At which share of In replaced by Al does the lattice parameter a of In6SbAs4P (Cm) come to 6.97 Å, give or take 0.02 Å? We answer this with PBEsol runs in the unnamed plane-wave code. The available settings are limited to 0, 33.3, 50, 83.3 and 100 %, and the answer must be sought among these.

Starting point 50 %, result 7.20 Å. Above target. A second run at 100 % should show the direction. It gives 6.98 Å. Close enough to 6.97 Å, so we're done.